Volume per atom across crystals of three elements: locating a match

Which of 11 crystals of three elements has a volume per atom of 11.683 Å³, within 0.500 Å³? Candidates are calculated one by one with PBE in VASP.

Candidates with their known mean atomic mass:

<table>
<tr><th>candidate</th><th>mean atomic mass (u)</th></tr>
<tr><td>Tb2FeHg8 (P4/mmm)</td><td>179.9</td></tr>
<tr><td>CoNiRu2 (P-6m2)</td><td>79.9</td></tr>
<tr><td>CaIrO3 (Cmcm)</td><td>56.1</td></tr>
<tr><td>ZrNb4N5 (Immm)</td><td>53.3</td></tr>
<tr><td>CaZrO3 (I4/mcm)</td><td>35.9</td></tr>
<tr><td>CuAg3Sn4 (P-3m1)</td><td>107.7</td></tr>
<tr><td>ZrRuN (Pmn2_1)</td><td>68.8</td></tr>
<tr><td>HfTa2O6 (P-3m1)</td><td>70.7</td></tr>
<tr><td>SmGa2Ni3 (P-62m)</td><td>77.6</td></tr>
<tr><td>Ir7SiGe (P3m1)</td><td>160.7</td></tr>
<tr><td>CrMoSn4 (P6_222)</td><td>103.8</td></tr>
</table>

In earlier results on crystals of three elements, mean atomic masses and volumes per atom mostly rise together: a higher mean atomic mass, a larger volume per atom. That guides the choice.

1. To begin, ZrNb4N5 was calculated. It gives 11.071 Å³.
2. The last result is below the target, so the search moves to a higher mean atomic mass. CaIrO3, with 56.1 u, gives 11.676 Å³.

Done in two runs: this crystal is the one that was looked for.